### Matching a required effective electron mass among crystals that contain cadmium

Of 12 crystals that contain cadmium, one is sought whose effective electron mass comes to 0.42 mₑ, within 0.01 mₑ. Each candidate is calculated in turn with PBEsol+D3(BJ) in SIESTA.

The band gap of each candidate is known from earlier calculations and is listed below.

| candidate | band gap (eV) |
|---|---|
| MgCd3Se2S2 (R3m) | 1.01 |
| Cd2BrCl3 (P-6m2) | 0.84 |
| ZnCd4Se5 (I-4m2) | 0.77 |
| ZnCdCl4 (C2/m) | 3.82 |
| CaCdS2O8 (Amm2) | 3.52 |
| Cd4Te2SeS (Cm) | 0.58 |
| NaCdCO3F (P-6m2) | 2.26 |
| Zn3Cd3Te5S (P3m1) | 0.58 |
| Cd4HgSe5 (I-4m2) | 0.34 |
| ZnCdS2O8 (Amm2) | 3.23 |
| Mg6Cd2SeS7 (Cm) | 2.44 |
| Cd3Cl4F2 (I4/mmm) | 2.50 |

Earlier results for crystals that contain cadmium show that those with a larger band gap mostly have a larger effective electron mass. This guides the choice among the candidates.

Starting with Cd4Te2SeS, the result is 0.07 mₑ. Too low, so the search moves to a larger band gap. The choice is CaCdS2O8, with 3.52 eV, which gives 0.49 mₑ. A linear estimate from the last two results points to a band gap of about 3.03 eV. The closest remaining candidate is ZnCdS2O8, at 3.23 eV, which gives 0.41 mₑ. Its result meets the target of 0.42 mₑ within the tolerance, and the search among the crystals ends.